For NaI (rock salt), the pressure is sought at which the mean nearest-neighbour distance equals 3.12 Å to within 0.01 Å. The mean nearest-neighbour distance is calculated with PBEsol using VASP 6.6.1. Only the settings 0, 0.5, 1, 1.5 and 2 GPa were available for the calculations.

The initial run at 0 GPa returned 3.20 Å. Given that pressure usually brings the atoms closer together, a value that is too high indicates on which side the next setting should lie. Accordingly, 0.5 GPa was chosen and gave 3.17 Å. A linear estimate from the last two results places the target near 1.33 GPa. The run at 1.5 GPa, the closest setting available, gave 3.12 Å. This result falls within the accepted tolerance around the target of 3.12 Å. No further setting was tested.

A complete record of the runs, arranged in the order in which they were performed, is given below.

```
pressure (GPa)  mean nearest-neighbour distance (Å)
0                                              3.20
0.5                                            3.17
1.5                                            3.12
```